Which of 8 crystals that contain zinc has a minimum optical phonon frequency of 34.3 cm⁻¹, within 0.5 cm⁻¹? The minimum optical phonon frequency is calculated for one candidate at a time with PBE+D3(BJ) in GPAW.

Earlier calculations provide the volume per atom for all candidates, shown in the table.

| candidate | structure | volume per atom (Å³) |
|---|---|---|
| ZnCdAsBr | R3m | 28.491 |
| Zn2PI | P3m1 | 25.194 |
| Ca2ZnAs2 | I4/mmm | 27.280 |
| ZnTe | P6_222 | 25.156 |
| Zn2PBr | R3m | 23.258 |
| MgZnAsCl | P3m1 | 23.993 |
| ZnGeN2 | R3m | 11.710 |
| Zn2AsI | R3m | 26.860 |

Earlier results for crystals that contain zinc show that those with a larger volume per atom mostly have a lower minimum optical phonon frequency. This guides the choice of the next candidate.

The first candidate is ZnGeN2, with a minimum optical phonon frequency of 117.9 cm⁻¹.

That is too high, so a crystal with a larger volume per atom comes next: Ca2ZnAs2, whose volume per atom is 27.280 Å³. It gives 34.6 cm⁻¹.

This is the crystal the search was looking for, found after two runs.